## Volume per atom of WSiC2 (P6_3mc) as a function of biaxial strain in the (0001) plane

Search over biaxial strain in the (0001) plane for WSiC2 (P6_3mc). Target volume per atom: 11.332 Å³ ± 0.020 Å³. Method MACE-MPA-0, program MACE 0.3.16. We can compute at -3, -2, -1 and 0 %, and at no setting in between.

At 0 % the result is 11.483 Å³.

Current result: too high. Because stretching a crystal usually gives it more volume, -1 % is the setting to try next. The run gives 11.336 Å³. This is within tolerance of the target, so the search ends.